The goal is an effective electron mass of 0.440 mₑ, within 0.004 mₑ, and the candidates are 8 crystals that contain aluminium. Calculations with PBEsol in PySCF are done for one candidate at a time. Before these calculations, the structures were relaxed with PBE.

From earlier calculations, the band gap is already known for each candidate. The values are as follows.

| candidate | band gap (eV) |
|---|---|
| Al4As3P (P-43m) | 1.321 |
| Al4SbAsP2 (Amm2) | 0.415 |
| Al5SbAs3P (Imm2) | 1.004 |
| Al4AsP3 (P-43m) | 1.244 |
| YAlO3 (cubic perovskite) | 2.766 |
| Al4SbAsP2 (Pmm2) | 0.452 |
| Sc2Al3In3N8 (Cmm2) | 1.502 |
| Al2SbAs (R3m) | 0.341 |

Since earlier results for crystals that contain aluminium mostly pair a larger band gap with a larger effective electron mass, the band gap of each candidate serves as a guide to its effective electron mass.

A first calculation for Al4AsP3 gives an effective electron mass of 0.290 mₑ.

That is too low. A candidate with a larger band gap is needed, so YAlO3 (2.766 eV) comes next and gives 0.440 mₑ.

That value is close enough to 0.440 mₑ, so this crystal is the one sought, found after two runs.